For TaCrO4 (I4_1md), we want a density of 7.62 g/cm³ (within 0.01 g/cm³) and ask which biaxial strain in the (110) plane gives it. Calculations with PBEsol in VASP were used to find out. Our choice was restricted to the settings we could actually run, which were 0, +0.8, +1.6 and +2.4 %.

The run at 0 % comes out at 7.64 g/cm³.

Since stretching a crystal usually lowers its density and our value was too high, it made sense to try +0.8 % next. That run gave 7.59 g/cm³. The target of 7.62 g/cm³ lies between the results for 0 % and +0.8 %, which are neighbouring settings, but neither result is within the tolerance. The closest one is 0 % with 7.64 g/cm³. A straight line between the two results would reach the target at about +0.32 %.